The task is to find the biaxial strain in the (0001) plane at which MgZn2O3 (P-3m1) has a minimum optical phonon frequency of 107.5 cm⁻¹, to within 0.5 cm⁻¹. The answer is sought through PBEsol calculations in Quantum ESPRESSO. The settings open to calculation are restricted to 0, +1.5, +3 and +4.5 %.

The first calculation, at 0 %, yields 117.7 cm⁻¹.

At the extreme setting used first, the value was too high. This leaves only the settings on one side to be tried. The run at +1.5 % gives 114.6 cm⁻¹.

A linear estimate from the last two results places the target near +4.9 %. The closest setting that can be used is +4.5 %, which yields 107.6 cm⁻¹.

This falls within the tolerance of the target, so the search ends.